Which of 15 crystals with the rock-salt structure has an effective hole mass of 0.517 mₑ, to within 0.040 mₑ? The effective hole mass is calculated with GLLB-SC in GPAW, one candidate at a time. Crystal structures were relaxed with r2SCAN before these calculations.

Values of minimum direct gap for the candidates come from earlier calculations and are given below.

```
candidate	minimum direct gap (eV)
LiCl	10.53
BaS	4.63
SrS	5.42
SrSe	4.97
CaSe	5.01
MgSe	4.62
LiI	7.05
CsF	10.70
MgS	6.29
LiBr	8.42
PbTe	1.51
NaI	6.71
MgO	8.40
PbS	1.15
CaS	5.48
```

In earlier results for crystals with the rock-salt structure, the effective hole mass was mostly larger where the minimum direct gap was larger. This rule, limited to crystals with the rock-salt structure, informs the selection.

Starting with MgS, the result is 0.578 mₑ. That is too high, so next comes a crystal with a smaller minimum direct gap: SrS, at 5.42 eV. It gives 0.670 mₑ. Against the rule of thumb, SrS ends up further from the target. Clearly minimum direct gap is not the only factor. The search goes on. Since the value is too high, MgSe is chosen for its smaller minimum direct gap of 4.62 eV. Its result is 0.435 mₑ. Joining the last two points with a straight line gives a minimum direct gap near 4.90 eV. SrSe, with 4.97 eV, is nearest among the rest and gives 0.541 mₑ. The crystal matches the target of 0.517 mₑ, so no further crystals need checking.